## Which of the crystals that contain zinc has the effective electron mass I want?

The aim is a crystal with an effective electron mass of 0.130 mₑ, within 0.006 mₑ, chosen from 10 crystals that contain zinc. Candidates are calculated one by one with PBE+D3 in GPAW. I should add that the structures themselves were relaxed earlier with PBEsol, not with the method used for these values. Earlier calculations give me the minimum direct gap for each candidate, as follows.

```
candidate          minimum direct gap (eV)
Zn3CdSeS3 (R3m)                       1.55
Mg2ZnHgTe4 (Cm)                       1.02
CaZn2P2 (P-3m1)                       1.10
Zn4SeS3 (Pm)                          1.88
ZnCd2HgS4 (P3m1)                      0.73
Mg2ZnHgS4 (Cm)                        1.68
Zn2Cd2SeS3 (P3m1)                     0.77
MgZnSe2 (R3m)                         1.67
Mg2ZnCdO4 (P3m1)                      0.95
ZnCdTe2 (R3m)                         0.84
```

For crystals that contain zinc, I know from earlier results that the effective electron mass mostly rises with the minimum direct gap. Where I need a larger effective electron mass, I pick a candidate whose minimum direct gap is larger. For ZnCd2HgS4, the first candidate, I find 0.094 mₑ. Since the value lies below the target, I choose a crystal with a larger minimum direct gap. This is Mg2ZnCdO4 (0.95 eV), which gives 0.233 mₑ. From a linear estimate based on the last two results, the target should lie near a minimum direct gap of 0.79 eV. The closest remaining candidate is Zn2Cd2SeS3 (0.77 eV). It gives 0.128 mₑ. This is close enough to the target of 0.130 mₑ, so I stop here with this crystal after three runs.